**Searching sheets that contain copper for a chosen energy above the bulk**

We have 10 sheets that contain copper. We want one with an energy above the bulk of 0.59 J/m², give or take 0.01 J/m². Each candidate is calculated separately with PET-OMat-S+D3(BJ) in UPET. Before we start, let us look at what is known. Earlier calculations provide the layer spacing of each candidate. The table lists them.

| candidate | form | layer spacing (Å) |
|---|---|---|
| Cu2WSe2S2 | 2 layers | 5.1590 |
| InCuP2Se6 | 2 layers | 6.4220 |
| Cu2SO4 | 2 layers | 3.6031 |
| GaCuI4 | 3 layers | 6.5283 |
| GaCuBr4 | 3 layers | 6.0911 |
| CuCl | 4 layers | 5.6040 |
| InCuTe2 | 2 layers | 5.8664 |
| Al2Cu2Bi2S3Cl8 | 2 layers | 11.5798 |
| CuAgI2 | 2 layers | 6.1734 |
| CuTe2Cl | 3 layers | 5.3376 |

The layer spacing is a good guide here. For sheets that contain copper, earlier results show that a larger layer spacing mostly means a lower energy above the bulk. We choose candidates with this in mind.

Our first choice is CuAgI2. For it we obtain 0.38 J/m². The value lies below the target. The next candidate should have a smaller layer spacing. Cu2SO4 has 3.6031 Å, and it gives 0.59 J/m². So this crystal matches the target of 0.59 J/m². We can stop the search now.